For 10 crystals that contain indium, the longitudinal speed of sound is computed candidate by candidate with r2SCAN in the unnamed code until one reaches 5.15 km/s within 0.07 km/s. The volume per atom of the candidates, known from previous calculations, is listed below.

```
candidate    structure  volume per atom (Å³)
YSc2InO6            R3                 12.62
Li2In2SeS3          C2                 23.66
In2AsP          Pmn2_1                 27.07
In4PN3           P-43m                 17.84
InPd3           I4/mmm                 15.99
CuInS2           P-4m2                 21.22
GaIn3P4             Pm                 24.31
GaInN2           P-4m2                 13.37
AlGaIn2AsP3         Cm                 23.55
Y3Sc2InAs6        P3m1                 23.02
```

The selection is guided by earlier results for crystals that contain indium: in these, the longitudinal speed of sound mostly falls as the volume per atom rises.

1. Starting with AlGaIn2AsP3, the longitudinal speed of sound is 5.44 km/s.
2. Since the result is too high, the next candidate has a larger volume per atom. GaIn3P4, with 24.31 Å³, gives 5.16 km/s.

The crystal therefore matches the target of 5.15 km/s within tolerance, after two runs.